### Matching a wanted Debye temperature within a set of crystals that contain silicon

Which of 10 crystals that contain silicon has a Debye temperature of 646 K, within 10 K? The Debye temperature is calculated for one candidate at a time, with PET-OMat-S in UPET 0.3.1.

The candidates and their known mean atomic masses are listed below.

\begin{tabular}{lrr}
\hline
candidate & structure & mean atomic mass (u) \\
\hline
Ni7PtSi3Ge & Pm & 63.57 \\
TiMoSi2 & P-6m2 & 50.00 \\
Pd5PtSi3 & Amm2 & 90.16 \\
PdPtSiGe & P2\_1 & 100.55 \\
PdPt5SiGe2 & Amm2 & 139.46 \\
V4Ni4Si3Sn & P-43m & 53.46 \\
FeSi2 & fluorite & 37.34 \\
CoNiRu2Si8 & P2/m & 45.37 \\
Co3SiSn3 & Cm & 80.14 \\
Si4GeSnN8 & Pm & 29.70 \\
\hline
\end{tabular}

Among crystals that contain silicon, a higher mean atomic mass mostly goes with a lower Debye temperature. This follows from earlier results and guides the search. The search begins with Ni7PtSi3Ge. Its Debye temperature is 315 K. This is under the target. Next is Si4GeSnN8, with a lower mean atomic mass of 29.70 u. The result is 646 K. This crystal meets the target. The search took two runs.